# Selection of crystals that contain indium by density

The search looked for a density of 3.94 g/cm³, within 0.06 g/cm³, among 11 crystals that contain indium. Each candidate was calculated in turn in tblite 0.8.0 at the GFN1-xTB level. For all candidates, the mean atomic mass was known beforehand:

```json
[
  {"candidate": "In5AsP4", "structure": "Imm2", "mean atomic mass (u)": 77.29},
  {"candidate": "InB4P5", "structure": "Cm", "mean atomic mass (u)": 31.29},
  {"candidate": "Al3InAs3P", "structure": "Amm2", "mean atomic mass (u)": 56.44},
  {"candidate": "In5As4P", "structure": "Imm2", "mean atomic mass (u)": 90.48},
  {"candidate": "Ga2In3As4P", "structure": "R3m", "mean atomic mass (u)": 81.46},
  {"candidate": "Al2Ga2InAs5", "structure": "I-4m2", "mean atomic mass (u)": 68.28},
  {"candidate": "Al2In3P5", "structure": "Cm", "mean atomic mass (u)": 55.33},
  {"candidate": "Al2In2As3P", "structure": "R3m", "mean atomic mass (u)": 67.42},
  {"candidate": "Al2In3P4N", "structure": "R3m", "mean atomic mass (u)": 53.63},
  {"candidate": "In7As3P4", "structure": "R3m", "mean atomic mass (u)": 82.31},
  {"candidate": "Ga3InAs4", "structure": "Cm", "mean atomic mass (u)": 77.96}
]
```

For crystals that contain indium, earlier results indicated that the density was mostly higher where the mean atomic mass was higher. This rule guided the search.

For the first candidate, Al3InAs3P, the result was 4.15 g/cm³. The value lay above the target, so Al2In3P4N, with a lower mean atomic mass (53.63 u), followed. It gave 3.94 g/cm³. The crystal therefore met the requirement, and the search stopped here.